Matching a required density within a set of crystals that contain oxygen

The search is for a crystal among 11 crystals that contain oxygen whose density is 13.5 g/cm³ within 0.2 g/cm³. Calculations with WC in SIESTA 5.4.2 are done for one candidate at a time.

Already known for each candidate is the mean atomic mass, as listed here:

```
candidate         mean atomic mass (u)
LaLuAl2O6 (Imm2)                    46
Hf6O (P-31m)                       155
BaTi2PbO6 (Amm2)                    54
GaCuO2 (R3m)                        41
Mg2SiO4 (spinel)                    20
Al2O3 (R-3c)                        20
HfTiO4 (I4_1/a)                     48
ZnWO4 (P2/c)                        52
SnPb2O6 (C2/m)                      70
ZrHfO4 (Pban)                       56
HfWO4 (Pmn2_1)                      71
```

Among crystals that contain oxygen, mean atomic mass and density mostly rise together according to earlier results. This trend was used to pick the next candidate.

Mg2SiO4 was calculated first and gives 3.5 g/cm³. Too low a value is obtained, so the search moves to a higher mean atomic mass. Hf6O, at 155 u, gives 13.6 g/cm³. This crystal is thus the one that was sought, found after two runs.